The biaxial strain in the (0001) plane is to be found at which ZrMoN2 (P-3m1) has a density of 7.882 g/cm³, within 0.009 g/cm³. Calculations are done with PBE in the unnamed plane-wave code. Runs are restricted to the settings 0, +0.5, +1 and +1.5 %.

The search begins at 0 %, which gives 8.002 g/cm³.

So far the result is too high. It is known that stretching a crystal usually lowers its density. The next setting was therefore +1 %, which gave 7.887 g/cm³.

With this, the target of 7.882 g/cm³ is matched within the tolerance. The search ends here.